### Choosing the pressure for a desired density in TiAl2Bi3O9 (P4/mmm)

The density of TiAl2Bi3O9 (P4/mmm) depends on the pressure, and the task is to find the setting at which it equals 8.988 g/cm³ within 0.020 g/cm³. All calculations use LDA in SIESTA 5.4.2. Runs can be carried out only at 0, 4, 8 and 12 GPa, so the answer has to be found among these settings.

The search begins at 0 GPa, where the result is 8.826 g/cm³. Pressure raises the density, as is known from physics. With the current value too low, this fixes the side on which the next setting lies, and 8 GPa was therefore run. Its result was 9.143 g/cm³. Drawing a straight line through the last two runs places the target near 4.1 GPa. The closest setting that can be used is 4 GPa, and there the result is 8.989 g/cm³. This is close enough to the target to end the search, which took three runs in total.